## Screening crystals of four elements for a target volume per atom

This search covers 10 crystals of four elements and targets a volume per atom of 23.201 Å³ within 0.500 Å³. The volume per atom is calculated for each candidate in turn, with PW91 in SIESTA.

The table below gives the known mean atomic mass of every candidate.

\begin{tabular}{lr}
\hline
candidate & mean atomic mass (u) \\
\hline
CoNiSi2Ge2 (R-3m) & 53.18 \\
GaInAg2S4 (Ama2) & 66.07 \\
Li4H3ClO3 (P2\_1/m) & 10.38 \\
La2AgAu4Pb (R-3m) & 172.60 \\
ZrHfNiP (P2\_1/m) & 89.85 \\
Cs2SiSnO4 (P-3m1) & 59.58 \\
ZnAlTlO4 (R3m) & 51.53 \\
ZrTaAlC3 (C2/m) & 55.86 \\
Ba2TiTaO6 (P4/mmm) & 59.95 \\
Sr2TiNbO6 (P4/mmm) & 41.20 \\
\hline
\end{tabular}

Earlier results for crystals of four elements show that those with a higher mean atomic mass mostly have a larger volume per atom, which guides our choice among them. Starting with Cs2SiSnO4, we obtain a volume per atom of 17.206 Å³. The result is below the target. Next is ZrHfNiP, with a higher mean atomic mass of 89.85 u, giving 16.580 Å³. Against expectation, ZrHfNiP moved the result away from the target. The mean atomic mass is clearly only part of the picture, and we continue. Since the value falls short, we try La2AgAu4Pb, whose mean atomic mass is higher at 172.60 u. It gives 23.182 Å³. With this result the crystal meets the target of 23.201 Å³, and we stop after three runs.